Maximum zone-centre phonon frequency without LO shift across crystals of space group I4/mmm

This page tracks a search among 10 crystals of space group I4/mmm. The goal is a maximum zone-centre phonon frequency without LO shift of 232.34 cm⁻¹, give or take 20.00 cm⁻¹. Candidates are calculated one by one with PBEsol in VASP.

The table below shows the volume per atom for each candidate. These values come from earlier calculations.

| candidate | volume per atom (Å³) |
|---|---|
| YCo2Si2 | 14.2 |
| Rb2SnBr4Cl2 | 31.8 |
| Ta2VC3 | 10.4 |
| Rb2Li2Br2O | 23.5 |
| MgPb2SeS2 | 24.1 |
| ZrTa2 | 19.2 |
| CaPd2Ge2 | 18.4 |
| KO2 | 16.2 |
| Sn3Te2Se | 29.5 |
| Hf2Hg | 20.9 |

The choice is guided by earlier results for crystals of space group I4/mmm. They show that a larger volume per atom mostly comes with a lower maximum zone-centre phonon frequency without LO shift. We start with Hf2Hg. The result is 156.62 cm⁻¹. The result is below the target. The next candidate should have a smaller volume per atom. We take ZrTa2, whose volume per atom is 19.2 Å³, and get 175.10 cm⁻¹. A straight line through the last two results puts the target at a volume per atom of about 13.9 Å³. Of the remaining candidates, YCo2Si2 comes nearest (14.2 Å³). It gives 416.43 cm⁻¹. Drawing a straight line through the last two results gives a volume per atom of about 18.0 Å³. We pick CaPd2Ge2, whose volume per atom of 18.4 Å³ is closest. It gives 235.42 cm⁻¹. The result is close enough to the target. So this crystal is the one we wanted.